## The share of Te replaced by Se at which MgGa2Te4 (I-4) attains a specified mean nearest-neighbour distance

This brief records a search for the share of Te replaced by Se that brings the mean nearest-neighbour distance of MgGa2Te4 (I-4) to 2.515 Å, to within 0.010 Å, using r2SCAN as implemented in the unnamed plane-wave code. Calculations are available only at the following settings: 0, 25, 50, 75 and 100 %.

The search begins at 75 %, which gives 2.476 Å.

The first value lies below the target. To determine which way to proceed, a second calculation is made at 100 %, giving 2.443 Å.

On a linear estimate from the last two runs, about 45 % is required. The run at 50 %, closest to this, gives 2.513 Å.

With this result inside the tolerance, the search stops.